# Zn2CdS3 (P3m1): setting the density by biaxial strain in the (0001) plane

Sought here is the biaxial strain in the (0001) plane that gives Zn2CdS3 (P3m1) a density of 4.14 g/cm³ within 0.01 g/cm³. The values come from PBE in GPAW. Sampling is restricted to -2.4, -1.2, 0, +1.2 and +2.4 %, with nothing in between.

A first calculation at 0 % returns 4.27 g/cm³. So far the result is too high. Because stretching a crystal usually lowers its density, the search turns to +1.2 %. The run there gives 4.21 g/cm³.

By a linear estimate, the target lies at about +2.6 %. Running at the nearest setting, +2.4 %, yields 4.14 g/cm³. The target of 4.14 g/cm³ is met within the tolerance, and the search is complete after three runs.